## Finding the biaxial strain in the (0001) plane that gives LaYAl2O6 (R32) a target volume per atom

We want the biaxial strain in the (0001) plane at which LaYAl2O6 (R32) has a volume per atom of 10.69 Å³, give or take 0.02 Å³. The runs below use PBE in CP2K. The settings available are -2.4, -1.6, -0.8 and 0 %. No other values can be run.

At 0 % the result is 10.82 Å³.
At this point the result is too high. The physics helps here: stretching a crystal usually gives it more volume. So -1.6 % is the sensible next step, and it returns 10.55 Å³.
Drawing a straight line through the last two points puts the target near -0.77 %. The closest setting I can use is -0.8 %, and it gives 10.69 Å³.
The result is within the tolerance around the target, which ends the search after three runs.